Share of Se replaced by S needed for a given formation energy in GaSb3Te2Se4 (Cm)

Target: a formation energy of -0.248 eV/atom ± 0.002 eV/atom for GaSb3Te2Se4 (Cm). Setting varied: share of Se replaced by S. Method: rev-vdW-DF2, run in VASP. Only the settings 0, 25, 50, 75 and 100 % are available for runs.

The search starts at 50 %, which gives -0.254 eV/atom.

Since the value is too low and the direction is not yet known, the next run is at 0 %. It gives -0.233 eV/atom.

Drawing a straight line through the last two results puts the target near 36 %. The run at 25 %, the nearest setting, gives -0.248 eV/atom.

The result is close enough to -0.248 eV/atom, and the search is complete after three runs.